## Identification of a crystal with a prescribed band gap among crystals with the half-Heusler structure

The task is to identify which of 9 crystals with the half-Heusler structure has a band gap of 0.51 eV within 0.05 eV. Candidates are calculated one after another with TASK, using GPAW 26.7.0. The structures used here were obtained from a previous relaxation with r2SCAN. For all candidates, the mean atomic mass is available beforehand. The values are listed below.

| candidate | mean atomic mass (u) |
|---|---|
| YNiBi | 118.86 |
| TiPdSn | 91.00 |
| ZrSO | 46.43 |
| ZrPdSn | 105.45 |
| ZrSeO | 62.06 |
| TaRuP | 104.33 |
| ZrTeO | 78.27 |
| ZrRuTe | 106.63 |
| YPtSb | 135.25 |

Earlier results for crystals with the half-Heusler structure show that those with a higher mean atomic mass mostly have a smaller band gap. This was used to guide the choice of candidates.

The first candidate is TiPdSn, for which a band gap of 0.63 eV is obtained. With the result above the target, TaRuP is selected next for its higher mean atomic mass of 104.33 u. This yields 1.00 eV. For TaRuP, the deviation from the target increased rather than decreased, indicating that the mean atomic mass does not fully account for the result. The search proceeds nonetheless. A crystal with a higher mean atomic mass is required because the result lies above the target. YPtSb, with a mean atomic mass of 135.25 u, is calculated next and gives 0.54 eV. This is within the tolerance of the target, 0.51 eV, and this crystal is therefore identified as the one sought. The search ended after three runs.